Screening crystals of space group P3m1 that contain sulfur by minimum direct gap

Among 12 crystals of space group P3m1 that contain sulfur, the aim was to find one whose minimum direct gap is 1.845 eV, give or take 0.090 eV. Each candidate was calculated in turn with HSE06, using the unnamed plane-wave code. Bear in mind that the structures were relaxed with a different method, PBEsol, before these runs.

Here are the candidates with their mean atomic mass, which we already know:

| candidate | mean atomic mass (u) |
|---|---|
| Zn2SeS | 60.4 |
| Pb2SeS | 131.4 |
| MgZn3S4 | 43.6 |
| Mg2Cd2TeS3 | 62.2 |
| ZnHgSeS | 94.3 |
| LiPSO | 21.5 |
| Zn2CdHgS4 | 71.5 |
| LaAgSO | 73.7 |
| In2CS | 68.4 |
| Cd2SeS | 84.0 |
| Be2CdHgS4 | 57.4 |
| Zn2Cd2TeS3 | 72.4 |

Past results for crystals of space group P3m1 that contain sulfur show the mean atomic mass and minimum direct gap moving in opposite directions for the most part, with a higher mean atomic mass generally meaning a smaller minimum direct gap. That shaped the order of the search. The search began with Zn2CdHgS4, giving 1.734 eV. With the result too low, I turned to In2CS, which has a lower mean atomic mass (68.4 u), and obtained 0.473 eV. In2CS went the wrong way, contrary to the rule of thumb, which shows that the mean atomic mass is not the whole story. Since the result is below the target, I picked LiPSO, whose mean atomic mass is lower, at 21.5 u. It came out at 2.353 eV. Drawing a straight line through the two latest results gives about 34.2 u for the mean atomic mass. MgZn3S4, at 43.6 u, is the nearest of the remaining crystals, and its result was 3.590 eV. With MgZn3S4 the search went backwards, despite the rule of thumb, so the mean atomic mass evidently isn't everything. Since the result is above the target, I picked Mg2Cd2TeS3, whose mean atomic mass is higher, at 62.2 u. It came out at 1.276 eV. Fitting a straight line to the last two results gives a mean atomic mass of 57.6 u or so for the target. Among the rest, Be2CdHgS4 is closest at 57.4 u, and its value came to 1.889 eV. So this is the crystal in question, and the search ended after six runs.